The aim is to find the pressure at which GeTe (R3m) attains a density of 6.26 g/cm³ (tolerance 0.03 g/cm³). Calculations with r2SCAN in GPAW are used to answer this. The admissible settings are limited to 0, 1.5, 3 and 4.5 GPa.

The search begins at 0 GPa, which gives 6.02 g/cm³. At this stage the result is too low. It is known that pressure raises the density. The search therefore moves to 3 GPa, where the value is 6.48 g/cm³. A linear estimate from the last two results places the target near 1.6 GPa. At 1.5 GPa, the closest setting available, the value is 6.27 g/cm³. The value is sufficiently close to the target of 6.26 g/cm³, and the search is complete after three runs.